Calculations with PBE in VASP 6.6.1 were used to find the thickness of a film with (110) faces at which the ionisation energy of InN (zinc blende) is 5.111 eV, within 0.010 eV. Before these calculations, all crystal structures were relaxed with r2SCAN. The setting can only take the values 3.5, 7.1, 10.6 and 14.1 Å.

The initial calculation at 3.5 Å gives 5.403 eV. Too high at the extreme setting means the remaining settings are all on one side. The next run uses 7.1 Å and returns 5.205 eV. The change was in the right direction but too small. A run at 10.6 Å gives 5.141 eV. Not far enough yet, so further along at 14.1 Å. Result: 5.116 eV. That is within the tolerance of the target, so the search stops here after four runs.